The search determines the biaxial strain in the (111) plane at which the band gap of SiC (zinc blende) reaches 1.381 eV to within 0.006 eV, using LDA calculations in PySCF. Before these calculations, the structures were relaxed with PBE. The computed data cover only the settings -1.5, -1, -0.5 and 0 %.

The first run, at 0 %, gives 1.393 eV.

A value above the target at the outermost setting leaves settings on one side only. The next, −1 %, yields 1.333 eV.

With the target bracketed by −1 % and 0 %, a run at −0.5 % yields 1.364 eV.

The target of 1.381 eV lies between the results for the adjacent settings −0.5 % and 0 %, neither of which is within the tolerance. The search therefore ends without a match. The nearest result, 1.393 eV, belongs to 0 %, and linear interpolation places the target at about −0.21 %.